For Li4Co3OF8 (Cm), the question is which biaxial strain in the (100) plane gives a strain normal to the plane of -0.685 % within 0.200 %. Each run is an r2SCAN calculation in the unnamed plane-wave code. The entries for this crystal cover -2, -1, +1 and +2 % and no other settings.

A first calculation at -2 % yields 1.550 %. The current result is too high, and a crystal that is stretched in a plane usually gets thinner across it. The search therefore moves to +1 %. This gives -0.751 %.

The result lies within the tolerance, and the search stops here. The runs, interpolated, place exactly -0.685 % near +0.91 %.